The question for AlAs (wurtzite) is at which strain along [11-20] under uniaxial stress its mean nearest-neighbour distance reaches 2.408 Å, within 0.001 Å. We answer it with GFN1-xTB calculations in tblite. It is worth keeping in mind that the runs are limited to a fixed set of settings, namely -3.6, -2.4, -1.2 and 0 %.

A first calculation at 0 % yields 2.415 Å.

As stretching a crystal usually moves its atoms apart, and the present value is too high, the search moves towards -1.2 %. With this setting we obtain 2.408 Å. This agrees with the target within the tolerance, which concludes the search.